We search 9 crystals with the Heusler structure that contain indium for a shear modulus of 30.95 GPa within 2.00 GPa, running MACE-MPA-0 in MACE for one candidate after another.

Previous calculations provide the mean nearest-neighbour distance of every candidate, as listed below.

```
candidate  mean nearest-neighbour distance (Å)
Li2LaIn                                  3.065
Lu2MgIn                                  3.204
Li2TmIn                                  2.947
MnInCo2                                  2.608
TmInAg2                                  3.009
MnInNi2                                  2.631
InFeCo2                                  2.589
TmInAu2                                  3.010
MnInCu2                                  2.700
```

The choice of candidate follows a trend seen in earlier results for crystals with the Heusler structure that contain indium: a larger mean nearest-neighbour distance mostly comes with a lower shear modulus.

1. First, TmInAu2 is calculated, giving a shear modulus of 28.39 GPa.
2. Since the value is too low, we choose Li2TmIn, whose mean nearest-neighbour distance is smaller at 2.947 Å. The result is 30.97 GPa.

With this result, the sought crystal is found and the search is complete.